### A search among crystals of three elements for a chosen minimum direct gap

My question here is which of 14 crystals of three elements reaches a minimum direct gap of 2.351 eV, with a tolerance of 0.100 eV. I answered it by calculating candidates one after another with LAK in VASP. Before these calculations, I relaxed the structures with a different method, PBE.

The table below gives the mean atomic mass of every candidate, which was known before the search began.

```
candidate  structure  mean atomic mass (u)
ScAlO3           R3c                 23.99
ZnPb3Se4        R-3m                125.36
Rb2Pd3Se4       Fddd                 89.56
Na3BrCl2       P-6m2                 36.63
GaInS3           R3c                 56.14
SiSn3O8         Cmmm                 42.68
CoAgO2        P6_3mc                 49.70
MgGe2O5         Cmcm                 31.20
Mg2AsI           R3m                 62.61
BaTiO3           R3m                 46.64
GeSnO4        Pmn2_1                 42.56
BaTiO3          P4mm                 46.64
TiSi3O8         C2/m                 21.68
Al5As2P3       I-4m2                 37.77
```

To choose among the candidates, I rely on a trend seen in earlier results for crystals of three elements: where the mean atomic mass is higher, the minimum direct gap is mostly smaller. I began with CoAgO2, for which the minimum direct gap comes out as 0.885 eV. Too low. The next choice is therefore TiSi3O8, with a lower mean atomic mass of 21.68 u. Its result is 2.404 eV. That matches the target of 2.351 eV, and the search among the crystals is complete.